This search looked for a crystal among 10 crystals that contain zirconium whose elastic constant C11 was 119.1 GPa to within 5.0 GPa. Each candidate was calculated separately with SevenNet-0 in SevenNet.

The following values of volume per atom, one per candidate, came from earlier calculations.

```
candidate   structure  volume per atom (Å³)
Zr3Ge3N8         R-3m                  12.1
ZrMnO3            R3c                  12.7
ZrAl8Co4       I4/mmm                  13.9
Zr3Hf           P-6m2                  23.2
Zr3Mo2           R-3m                  19.7
BaZrO2            R3m                  21.0
ZrTi2Pb3O9       P4mm                  14.2
LiZr2BiO6          R3                  13.7
ZrFeO3            R3c                  12.3
Zr4AlPb         P-6m2                  22.2
```

The choice was guided by earlier results for crystals that contain zirconium: in most of them, a larger volume per atom came with a lower elastic constant C11. The first candidate was LiZr2BiO6, with an elastic constant C11 of 160.7 GPa. Since the last result exceeded the target, ZrTi2Pb3O9 was tried next, as its volume per atom of 14.2 Å³ was larger. It gave 179.9 GPa. The result for ZrTi2Pb3O9 did not follow the rule of thumb and moved away from the target. Volume per atom was evidently not all that mattered, and further candidates were calculated. To bring the value down toward the target, Zr3Mo2 was taken next for its larger volume per atom of 19.7 Å³. The result was 132.0 GPa. The last two results, joined by a straight line, suggested a volume per atom of about 21.2 Å³. The next run was therefore for BaZrO2, at 21.0 Å³, and gave 134.7 GPa. Against the rule of thumb, the value for BaZrO2 lay further from the target, so volume per atom was not all that counted. More candidates followed. Being too high, the value called for a crystal with a larger volume per atom. Zr4AlPb, at 22.2 Å³, was chosen and gave 119.8 GPa. With a result within the tolerance around the target of 119.1 GPa, this crystal was taken as the match after five runs.